# Search over biaxial strain in the (0001) plane for a target density of Al2SeS (P-6m2)

Calculations (r2SCAN+rVV10, VASP 6.6.1) are used to find at which biaxial strain in the (0001) plane the density of Al2SeS (P-6m2) equals 3.016 g/cm³, to within 0.007 g/cm³. Calculations can be carried out at -2.25, -1.5, -0.75 and 0 % and at no other settings.

The search begins at -2.25 %, which gives 3.032 g/cm³. Result so far: too high. It is known that stretching a crystal usually lowers its density. Accordingly, -0.75 % was run next and gave 2.964 g/cm³. Bracketed by -2.25 % and -0.75 %, the target is next sought at -1.5 %: 2.998 g/cm³. No setting meets the tolerance. The target of 3.016 g/cm³ lies between the results for -2.25 % and -1.5 %, which are neighbouring settings, but neither result is close enough. The closest is -2.25 %, with 3.032 g/cm³. A straight line between the two results reaches the target at about -1.90 %.